I looked for a crystal among 14 crystals of space group Pmm2 whose mean nearest-neighbour distance is 2.6380 Å to within 0.0200 Å, computing one at a time with revTPSS in VASP 6.6.1.

Each candidate's mean atomic mass is known in advance:

```json
[
  {"candidate": "In4BiSbP2", "mean atomic mass (u)": 106},
  {"candidate": "Ta3Al3Ru2", "mean atomic mass (u)": 103},
  {"candidate": "GaB3As4", "mean atomic mass (u)": 50},
  {"candidate": "TiGeSeO2", "mean atomic mass (u)": 46},
  {"candidate": "TaWC2", "mean atomic mass (u)": 97},
  {"candidate": "NbCd2SbAs4", "mean atomic mass (u)": 92},
  {"candidate": "HfWC2", "mean atomic mass (u)": 97},
  {"candidate": "PtIrW2", "mean atomic mass (u)": 189},
  {"candidate": "Si4Ge3Sn", "mean atomic mass (u)": 56},
  {"candidate": "VCd2SbAs4", "mean atomic mass (u)": 87},
  {"candidate": "Al2In2SbAs2P", "mean atomic mass (u)": 73},
  {"candidate": "TaCd2SbAs4", "mean atomic mass (u)": 103},
  {"candidate": "CdCuSnO3", "mean atomic mass (u)": 57},
  {"candidate": "SiGeSn2", "mean atomic mass (u)": 85}
]
```

For crystals of space group Pmm2, previous calculations show mean atomic mass and mean nearest-neighbour distance mostly rising together: a higher mean atomic mass, a larger mean nearest-neighbour distance. The choice follows from that.

First up: In4BiSbP2, giving 2.6735 Å. Too high. A lower mean atomic mass should help, so Ta3Al3Ru2 (103 u) comes next and yields 2.6496 Å. So this one matches 2.6380 Å, and the search ends here.